For BP (zinc blende), the question is at which strain along [111] under uniaxial stress the volume per atom reaches 11.16 Å³, within 0.02 Å³. Calculations with LDA in ABINIT answer it one run at a time. The calculations can only be carried out at a fixed set of settings, namely -4.5, -3, -1.5 and 0 %.

A first calculation at 0 % yields 11.29 Å³. It is known that stretching a crystal usually gives it more volume. Because the result obtained so far is too high, the next run uses -1.5 %, and it yields 11.16 Å³. With this, the target of 11.16 Å³ is met within the tolerance, and no further runs are needed.